The task is to find, among 15 crystals of space group Pm-3n, a crystal with a formation energy of -0.27 eV/atom, to within 0.04 eV/atom. Each candidate is calculated separately with PBE in Quantum ESPRESSO 7.5. Previous calculations provide the mean nearest-neighbour distance of each candidate. The table lists them.

| candidate | mean nearest-neighbour distance (Å) |
|---|---|
| V3Sb | 2.5385 |
| Nb3Ga | 2.6668 |
| Nb3Ir | 2.6570 |
| IrMo3 | 2.5686 |
| ReMo3 | 2.5778 |
| CaPt3O4 | 2.1283 |
| MgO | 1.9923 |
| Nb3Sb | 2.7243 |
| Nb3Sn | 2.7372 |
| Nb3Si | 2.6303 |
| PtMo3 | 2.5786 |
| Nb3Rh | 2.6576 |
| Nb3In | 2.7391 |
| Nb3Al | 2.6733 |
| SrPt3O4 | 2.1533 |

Earlier results for crystals of space group Pm-3n suggest a rule. Those with a larger mean nearest-neighbour distance mostly show a higher formation energy, and this steers the choice. First we calculate Nb3Sn: the formation energy is -0.17 eV/atom. The result exceeds the target. We pick a crystal with a smaller mean nearest-neighbour distance, Nb3Al at 2.6733 Å, and obtain -0.19 eV/atom. The value is too high. Nb3Ir, with a smaller mean nearest-neighbour distance of 2.6570 Å, comes next and gives -0.43 eV/atom. The value is too low. Nb3Ga, with a larger mean nearest-neighbour distance of 2.6668 Å, comes next and gives -0.19 eV/atom. We need a lower value and therefore a smaller mean nearest-neighbour distance. The next candidate, Nb3Rh (2.6576 Å), yields -0.29 eV/atom. This crystal meets the target of -0.27 eV/atom, and the search stops here.